The aim is to find, among 12 crystals that contain tin, a crystal whose formation energy is −1.617 eV/atom within 0.080 eV/atom. Each candidate is calculated in turn with SevenNet-0 in SevenNet 0.13.0. From earlier calculations, the volume per atom of every candidate is already known.

| candidate | structure | volume per atom (Å³) |
|---|---|---|
| ScTi6Sn6 | P6/mmm | 20.9 |
| InCuSn2O6 | Amm2 | 13.7 |
| ZrSnO4 | I4_1/amd | 13.7 |
| CaSn3 | Cu3Au type | 27.4 |
| HgSnTeSe | Ima2 | 30.0 |
| SnSiO4 | Pmma | 22.7 |
| KLaZrSnO6 | I4/mmm | 14.2 |
| Sn2Sb2Se5 | Cm | 29.8 |
| HfSnPb2O6 | Pmm2 | 14.4 |
| CdCu2SnS4 | I-42m | 21.8 |
| MgSnP2 | R3m | 25.7 |
| ZrNbSn2O6 | P4/mmm | 14.3 |

Within crystals that contain tin, volume per atom and formation energy mostly rise together in earlier results, with a larger volume per atom giving a higher formation energy. This guides which candidate comes next.

The search starts with MgSnP2, which gives −0.272 eV/atom.

That lies above the target. Choosing a smaller volume per atom leads to HfSnPb2O6, at 14.4 Å³, which gives −2.018 eV/atom.

That lies below the target. Choosing a larger volume per atom leads to ScTi6Sn6, at 20.9 Å³, which gives −0.464 eV/atom.

After three runs, the search ends without a match. The results and the search rule point to a volume per atom between 14.4 Å³ and 20.9 Å³, and none of the remaining untried candidates lies in that range. The closest was HfSnPb2O6, with −2.018 eV/atom.